## Adjusting the pressure to reach a set mean nearest-neighbour distance in TiC (rock salt)

The aim was to find the pressure for which TiC (rock salt) has a mean nearest-neighbour distance of 2.139 Å, to a tolerance of 0.001 Å. Calculations were carried out with PBEsol in the unnamed code. Runs are available at 0, 3, 6 and 9 GPa and at no other settings.

The first calculation, at 0 GPa, gave 2.147 Å.

The current result was too high, and given that pressure usually brings the atoms closer together, the appropriate next setting was 3 GPa. This run returned 2.139 Å. The result is within the tolerance, and no further runs were needed. In total the search took two runs.